Which of the 12 crystals that contain calcium has an elastic constant C44 of 59 GPa, to within 3 GPa? Calculations with PBE in the unnamed code answer this, taking one candidate at a time. Known mean nearest-neighbour distance of the candidates (earlier calculations):

```json
[
  {"candidate": "CaTiSeO2", "structure": "P3m1", "mean nearest-neighbour distance (Å)": 2.164},
  {"candidate": "Cs4RbCa2As3", "structure": "I4/mmm", "mean nearest-neighbour distance (Å)": 3.495},
  {"candidate": "Ca3PbF8", "structure": "P4/mmm", "mean nearest-neighbour distance (Å)": 2.419},
  {"candidate": "Ca4BiPO", "structure": "I4mm", "mean nearest-neighbour distance (Å)": 2.599},
  {"candidate": "Ca3Mg2", "structure": "P4/mbm", "mean nearest-neighbour distance (Å)": 3.342},
  {"candidate": "CaSiGe", "structure": "R3m", "mean nearest-neighbour distance (Å)": 2.694},
  {"candidate": "CaBe3O4", "structure": "I-42m", "mean nearest-neighbour distance (Å)": 1.750},
  {"candidate": "CaNi5", "structure": "P6/mmm", "mean nearest-neighbour distance (Å)": 2.500},
  {"candidate": "Cs5Ca2As3", "structure": "I4/mmm", "mean nearest-neighbour distance (Å)": 3.504},
  {"candidate": "CaLiY6", "structure": "P-6m2", "mean nearest-neighbour distance (Å)": 3.540},
  {"candidate": "CaLaAl2O6", "structure": "Fm-3m", "mean nearest-neighbour distance (Å)": 2.049},
  {"candidate": "CaMgHf2P4", "structure": "P4/mmm", "mean nearest-neighbour distance (Å)": 2.674}
]
```

For crystals that contain calcium, earlier results indicate that the elastic constant C44 is mostly lower where the mean nearest-neighbour distance is larger. The search uses this as a guide.

Calculation begins with Ca4BiPO, which gives 31 GPa.

Since the value lies below the target, CaLaAl2O6 is chosen for its smaller mean nearest-neighbour distance of 2.049 Å. It yields 105 GPa.

A linear estimate gives about 2.391 Å for the mean nearest-neighbour distance required. Among the candidates not yet calculated, Ca3PbF8 is closest at 2.419 Å. Its result is 25 GPa.

A straight line through the last two results puts the target at a mean nearest-neighbour distance of about 2.262 Å. Of the crystals left, CaTiSeO2 comes nearest, with 2.164 Å, and gives 59 GPa.

This is the crystal sought. The search is complete after four runs.